At what biaxial strain in the (0001) plane does the volume per atom of MgZn5Te2S4 (P3m1) reach 23.995 Å³ within 0.070 Å³? Runs with PBEsol in SIESTA 5.4.2 settle this. Calculations are available only at 0, +1.5, +3 and +4.5 %, so the answer must be chosen from these settings.

A first calculation at +4.5 % yields 24.430 Å³.

Because stretching a crystal usually gives it more volume, a value that is too high calls for a move to +1.5 %. That setting gives 23.514 Å³.

A straight line through the last two runs reaches the target near +3.1 %. The nearest available setting, +3 %, gives 23.973 Å³.

The search thus ends at +3 %, with 23.973 Å³ after three runs.